At which biaxial strain in the (010) plane does the band gap of Ga2O3 (C2/m) reach 3.48 eV, within 0.01 eV? We answer this with a series of HSE06@PBE calculations in GPAW. All structures had previously been relaxed with PBE, a different method from the one used for the properties. Runs were possible at 0, +0.5, +1 and +1.5 % and at no other settings, which limits the question to these points.

The first run, at +0.5 %, gives 3.61 eV. Since the value is too high and one point gives no direction, we try 0 % next, which yields 3.67 eV.

A straight line through the last two runs reaches the target at about +1.58 %. The nearest available setting is +1.5 %, which gives 3.48 eV. The value is therefore acceptable, and the search concludes after three runs in total.